# Search for a target in-plane Young's modulus among single layers

This section identifies which of 11 single layers has an in-plane Young's modulus of 115.5 N/m, within 5.0 N/m. The in-plane Young's modulus is calculated for one candidate at a time with PBEsol in VASP.

From earlier calculations, the candidates have the following values of mean nearest-neighbour distance.

| candidate | mean nearest-neighbour distance (Å) |
|---|---|
| W2SeS3 | 2.42 |
| TiGeO3 | 1.92 |
| ZrO2 | 2.11 |
| PbCl2 | 2.89 |
| Ta2SiS2 | 2.50 |
| LiSbBr4 | 2.75 |
| Tl2O | 2.52 |
| AlN | 1.80 |
| PbPSe3 | 2.38 |
| Rb2O | 2.73 |
| BiTeI | 3.10 |

The choice of candidates rests on a trend seen in earlier results for single layers, where a larger mean nearest-neighbour distance mostly comes with a lower in-plane Young's modulus.

The first candidate is Tl2O, with an in-plane Young's modulus of 30.2 N/m.

This is too low, so a crystal with a smaller mean nearest-neighbour distance is taken next: TiGeO3, whose mean nearest-neighbour distance is 1.92 Å. It gives 116.1 N/m.

This crystal thus meets the target of 115.5 N/m within the tolerance and ends the search after two runs.